### Search among point defects in crystals that contain magnesium for a given defect formation energy

Which of 8 point defects in crystals that contain magnesium has a defect formation energy of 3.1 eV, within 0.1 eV? Candidates are calculated one at a time with WC in SIESTA 5.4.2.

The following outward shifts of the neighbours come from earlier calculations on the candidates.

| candidate | crystal structure | defect | mean outward shift of neighbours (Å) |
|---|---|---|---|
| MgZnO2 | P4/mmm | Mg-on-Zn antisite, −0.75% biaxial strain in the (001) plane, cell of 32 atoms | −0.02 |
| MgZn2O3 | C2/m | O vacancy (site 2 of 4), cell of 23 atoms | −0.05 |
| LiMg2Pt | R-3m | Mg-on-Li antisite, +2% biaxial strain in the (111) plane, cell of 32 atoms | 0.07 |
| MgCdTe2 | P3m1 | Cd-on-Mg antisite, cell of 36 atoms | 0.02 |
| MgCd2S3 | P3m1 | S vacancy (next to 4 Cd), cell of 23 atoms | −0.40 |
| Mg2ZnCdTe4 | Cm | Te vacancy (next to 1 Cd, 2 Mg and 1 Zn), cell of 31 atoms | −0.22 |
| Mg3Zn2CdO6 | P3m1 | Cd-on-Zn antisite (site 1 of 2), cell of 36 atoms | 0.18 |
| Mg2Ge | antifluorite | Ge-on-Mg antisite, cell of 24 atoms | 0.01 |

In earlier results on point defects in crystals that contain magnesium, outward shifts of the neighbours and defect formation energies mostly move in opposite directions, a larger outward shift of the neighbours going with a lower defect formation energy. The search relies on this. The first candidate is the Mg-on-Zn antisite in MgZnO2, with a defect formation energy of −2.7 eV. Next, with a smaller outward shift of the neighbours: the S vacancy in MgCd2S3 (−0.40 Å), giving 3.2 eV. This crystal is the match, found after two runs.